### Search among crystals of two elements for a given bulk modulus

The question is which of 9 crystals of two elements reaches a bulk modulus of 117 GPa, with a tolerance of 8 GPa. Candidates are calculated individually with PBE in the unnamed code.

Earlier calculations provide the shortest interatomic distance of all candidates. They are collected in the table below.

| candidate | shortest distance (Å) |
|---|---|
| SrF2 (fluorite) | 2.54 |
| BC5 (I-4m2) | 1.53 |
| NiGe (Pnma) | 2.35 |
| TiAl3 (I4/mmm) | 2.72 |
| K2S (antifluorite) | 3.23 |
| BeO (wurtzite) | 1.66 |
| NbAs (I4_1md) | 2.63 |
| NaBr (rock salt) | 3.02 |
| CaC6 (R-3m) | 1.45 |

The candidates are crystals of two elements. For such crystals of two elements, earlier results link a larger shortest interatomic distance with a lower bulk modulus in most cases. The choice relies on this link.

K2S is calculated first and gives 18 GPa.

Below target. Next is NbAs, chosen for its smaller shortest interatomic distance (2.63 Å), with the result 160 GPa.

Fitting a straight line to the last two points gives a target shortest interatomic distance near 2.81 Å. TiAl3, with 2.72 Å, is the nearest candidate left and gives 106 GPa.

Result of the search: no match. To meet the target of 117 GPa, the wanted crystal should have a shortest interatomic distance between 2.63 Å and 2.72 Å, judging from the computed values and the rule used to choose candidates. No untried candidate lies in this range. The best result was 106 GPa, for TiAl3.